Which of 9 crystals of four elements has an effective electron mass of 0.33 mₑ, within 0.01 mₑ? To answer this, the candidates are calculated one at a time with LDA in GPAW. These calculations start from structures relaxed with r2SCAN.

Earlier calculations give the minimum direct gap for every candidate. They are listed below.

| candidate | minimum direct gap (eV) |
|---|---|
| Ba2TiSnO6 (P4mm) | 3.0 |
| ScAl2GaN4 (Pm) | 3.4 |
| Cd4SiSnO8 (P2/m) | 0.7 |
| Zn2BeSe2S (Imm2) | 1.9 |
| Mg5Hg3SeS7 (P3m1) | 0.6 |
| Cs2AgSbCl6 (Fm-3m) | 2.2 |
| Ba2ZrSnO6 (P4/mmm) | 2.5 |
| YAl2GaN4 (Pm) | 2.7 |
| Zn2CdHg2S5 (Imm2) | 0.4 |

For crystals of four elements, a larger minimum direct gap mostly goes with a larger effective electron mass. The search uses this as a guide. The first candidate is Cd4SiSnO8. Its effective electron mass comes out as 0.16 mₑ. This is too low. So the next candidate should have a larger minimum direct gap. It is Zn2BeSe2S, with a minimum direct gap of 1.9 eV. It gives 0.15 mₑ. The result for Zn2BeSe2S moved away from the target. This goes against the rule of thumb. So the minimum direct gap is not all that counts. The search goes on. Since the value is too low, ScAl2GaN4 is tried next for its larger minimum direct gap of 3.4 eV. It gives 0.33 mₑ. The search ends with ScAl2GaN4. Its value, 0.33 mₑ, lies within the tolerance. It took three runs.